# Search over strain along [111] under uniaxial stress for a wanted density in MnFe (CsCl type)

At which strain along [111] under uniaxial stress does the density of MnFe (CsCl type) reach 8.50 g/cm³, within 0.01 g/cm³? Answered by PBEsol calculations in VASP. Settings other than -3, -1.5, 0, +1.5 and +3 % cannot be run.

Start at 0 %, giving 8.64 g/cm³. Value too high. Because stretching a crystal usually lowers its density, the search moves to +1.5 %. Result: 8.57 g/cm³. A straight line through the last two runs reaches the target near +3.0 %. The nearest available setting is +3 %, which gives 8.50 g/cm³. That meets the target of 8.50 g/cm³ within tolerance after three runs. Search complete.